Choosing from crystals that contain potassium on the basis of elastic constant C44

Candidates are drawn from 11 crystals that contain potassium, and for each in turn the elastic constant C44 is calculated with LDA in GPAW. The aim is a value of 20.2 GPa, within 3.0 GPa. The following table gives, for each candidate, the formation energy as found in earlier calculations.

```
candidate     structure  formation energy (eV/atom)
KLaO2              R-3m                     -2.9164
K2TeCl6           Fm-3m                     -1.4565
KYO2               R-3m                     -3.1219
CsKHI              P4mm                     -0.9839
KScO2              R-3m                     -3.1365
KSnBi            P6_3mc                     -0.2950
KNbO2          P6_3/mmc                     -2.5321
KAuCl4           I4/mcm                     -1.0593
KSnP             P6_3mc                     -0.4065
K2Se       antifluorite                     -1.1388
KScTi2O6          Fm-3m                     -3.0235
```

For crystals that contain potassium, earlier calculations indicate that the elastic constant C44 is mostly lower where the formation energy is higher. The selection of candidates follows this trend.

Starting with KScTi2O6, one obtains 89.9 GPa. The result exceeds the target. The next candidate is therefore KSnP, whose formation energy is higher at -0.4065 eV/atom, and it yields 20.1 GPa. This crystal meets the target within the tolerance and is the one sought, found after two runs.